## Transverse strain of Si2N2O (Cmc2_1) as a function of strain along [100] under uniaxial stress

The question is at which strain along [100] under uniaxial stress the transverse strain of Si2N2O (Cmc2_1) reaches 0.38 %, within 0.04 %. I answered it with PBE calculations in CP2K. I can only run it at -2, -1, +1 and +2 %.

The first run, at -1 %, gives 0.20 %. The current value is too low. The relevant fact here is that a crystal that is stretched in one direction usually shrinks across it. Following it, the next setting is -2 %. That run gives 0.38 %. So the answer is -2 %, where the result is 0.38 %. The search took two runs.